# Finding the biaxial strain in the (001) plane at which Ba2CaAs2 (Cmc2_1) reaches a target mean nearest-neighbour distance

The aim of this numerical experiment is to find the biaxial strain in the (001) plane at which the mean nearest-neighbour distance of Ba2CaAs2 (Cmc2_1) reaches 3.0903 Å, within 0.0020 Å, using PET-MAD-S 1.6 calculations in UPET 0.3.1. Within the present set of calculations, the setting can take only the values 0, +1.2, +2.4 and +3.6 %, and values in between are not accessible.

We begin at 0 %, where the calculation yields 3.0686 Å.

As the current result is too low and stretching a crystal usually moves its atoms apart, the search continues on the side this indicates, with +2.4 %. That run gives 3.0891 Å.

The target of 3.0903 Å is thus met within the tolerance, which concludes the search.